## Matching a volume per atom within crystals of space group R-3 that contain oxygen

Target: a volume per atom of 15.259 Å³ ± 0.200 Å³, among 10 crystals of space group R-3 that contain oxygen. Each volume per atom is calculated individually with SevenNet-l3i5 in SevenNet. The candidates and their known mean atomic masses are listed here.

```
candidate   mean atomic mass (u)
ScGaO3                     32.54
ScAlO3                     23.99
La2AlBiO6                  60.98
LiTaO3                     47.18
AgBiO3                     72.97
La2SnPbO6                  69.97
TiNiO3                     30.91
ScInO3                     41.55
Li16Ta2N8O                 22.26
Li8HfO6                    22.00
```

In earlier results for crystals of space group R-3 that contain oxygen, the volume per atom is mostly larger where the mean atomic mass is higher. The search relies on this within these crystals.

The first candidate is TiNiO3, with a volume per atom of 10.386 Å³. The value falls short. AgBiO3, with a higher mean atomic mass of 72.97 u, is tried next and gives 15.383 Å³. This crystal meets the target of 15.259 Å³ within tolerance, so the search stops.